The task is to find the strain along [111] under uniaxial stress that brings the transverse strain of TaAg3 (Cu3Au type) to 0.572 % within 0.100 %. To this end, calculations were performed with PET-OMat-S in UPET. The available settings are limited to -3, -1.5, +1.5 and +3 %, and calculations at intermediate values are not possible.

The initial run was made at +1.5 % and produced −0.523 %.

The value obtained so far is too low. Since a crystal that is stretched in one direction usually shrinks across it, the next run was made at −1.5 %, which gives 0.608 %.

The tolerance is met, and the search is accordingly closed.

Between the runs, an interpolation places the exact value of 0.572 % at about −1.40 %.